### Finding a target substitution energy among aluminium-doped crystals that contain mercury

Using UPET 0.3.1 with PET-OMat-S, candidates from 12 aluminium-doped crystals that contain mercury are calculated one by one until one has a substitution energy of 0.723 eV within 0.100 eV.

Each candidate's change in volume per atom, known from earlier calculations, is shown in the table.

```
candidate    crystal structure                                                                 defect  change in volume (%)
Cu2HgGeS4                I-42m    Al-doped, +1.5% biaxial strain in the (001) plane, cell of 32 atoms                  -0.6
HgCdTe2                    R3m                                             Al-doped, cell of 28 atoms                  -1.0
Zn2HgS3                 P6_3mc                                             Al-doped, cell of 36 atoms                  -1.5
MgZn2Hg2Te5              I-4m2                                             Al-doped, cell of 50 atoms                  -0.2
Zn2HgTe2Se                  Cm  Al-doped, +4.5% biaxial strain in the (10-10) plane, cell of 24 atoms                  -0.7
Mg2Hg                     Pnma                                             Al-doped, cell of 24 atoms                  -0.5
ZnCd2HgSe4                  Cm                                             Al-doped, cell of 32 atoms                  -1.2
GaHg2PtPb2                R-3m                                             Al-doped, cell of 24 atoms                   2.7
Cd3HgSe2S2                  Pm                                             Al-doped, cell of 32 atoms                  -1.2
Mn2HgSn                   Pmmm                                             Al-doped, cell of 32 atoms                  -2.2
Ac4LiHgGe2                R-3m                                             Al-doped, cell of 32 atoms                  -0.2
ZnHgSn2Sb4                 I-4                                             Al-doped, cell of 32 atoms                  -1.6
```

The choice is guided by earlier results for aluminium-doped crystals that contain mercury: where the change in volume per atom is larger, the substitution energy is mostly higher too.

1. With Al-doped Mn2HgSn as the starting point, the result is -0.617 eV.
2. With the value too low, Al-doped Cu2HgGeS4 is tried next for its larger change in volume per atom of -0.6 %. Result: -1.278 eV.
3. The result for Al-doped Cu2HgGeS4 moved away from the target, against the rule of thumb, so change in volume per atom is not all that counts. The search goes on. With the value too low, Al-doped MgZn2Hg2Te5 is tried next for its larger change in volume per atom of -0.2 %. Result: 0.988 eV.
4. Above target, so the search moves to a smaller change in volume per atom: Al-doped Mg2Hg at -0.5 % gives 0.772 eV.

That matches the target of 0.723 eV, so this is the crystal the search was looking for. Total: four runs.